# Finding the strain along [0001] under uniaxial stress that gives FeCo2NiS6 (R3) the wanted mean nearest-neighbour distance

Question: which strain along [0001] under uniaxial stress brings the mean nearest-neighbour distance of FeCo2NiS6 (R3) to 2.243 Å, within 0.001 Å? We use SevenNet-l3i5 calculations in SevenNet 0.13.0 to find out. The available settings are -0.75, 0, +0.75 and +1.5 %. No other values can be used.

Run 1 is at 0 %. We get 2.239 Å.

This falls short of the target. One point is not enough to choose a direction. At +0.75 % we get 2.236 Å.

We draw a straight line through the last two results. It meets the target at about −1.00 %. We run at −0.75 %, the closest setting we have, and get 2.243 Å.

This lies within the tolerance. The search took three runs.